To find the biaxial strain in the (100) plane that brings the volume per atom of CsRbSn2Br6 (P4/mmm) to 41.69 Å³ (within 0.10 Å³), a series of PBE calculations was run in VASP. Only the following settings can be checked: 0, +1, +2 and +3 %.

Starting at 0 % yields 41.00 Å³.

The value so far is too low. Since stretching a crystal usually gives it more volume, the next run moves to +1 %, which gives 41.68 Å³.

That is within tolerance of the target, so the search stops here.